## A crystal with a target volume per atom from a set of crystals of space group R-3m that contain boron

Target: a volume per atom of 7.5 Å³, within 0.5 Å³, among 11 crystals of space group R-3m that contain boron. Each candidate is calculated in turn with PBE in VASP 6.6.1. For all candidates, the mean atomic mass is known beforehand:

| candidate | mean atomic mass (u) |
|---|---|
| NaB6 | 12.5 |
| B2Bi3 | 129.7 |
| Zr7B | 81.2 |
| ZrB3Se2 | 46.9 |
| Si3B2C2 | 18.6 |
| InB2 | 45.5 |
| Sc3BP2 | 34.6 |
| Ti2CuB2 | 36.2 |
| AlB2P3 | 23.6 |
| Ta3B2N | 96.4 |
| PdB3 | 34.7 |

Among crystals of space group R-3m that contain boron, a higher mean atomic mass has mostly gone with a larger volume per atom in earlier results. The search uses this as a guide. The volume per atom of Zr7B, the first candidate, comes out as 22.3 Å³. The value is above the target. A candidate with a lower mean atomic mass, Si3B2C2 at 18.6 u, gives 9.9 Å³. The result is too high. Next is NaB6, whose mean atomic mass is lower (12.5 u), giving 7.5 Å³. This crystal satisfies the target within tolerance and is the one sought.